Calculations with PBEsol, performed in SIESTA 5.4.2, are used to determine the strain along [110] under uniaxial stress at which CdS (zinc blende) attains a transverse strain of 0.8 %, within 0.1 %. The admissible settings for a run are limited to -2, -1, +1 and +2 %.

A first calculation at +1 % gives a value of -0.4 %. At this stage the result was too low. It is known that a crystal that is stretched in one direction usually shrinks across it. Accordingly, the search moved to -2 %, where the calculated value was 0.7 %. This satisfies the tolerance. In total the search comprised two runs.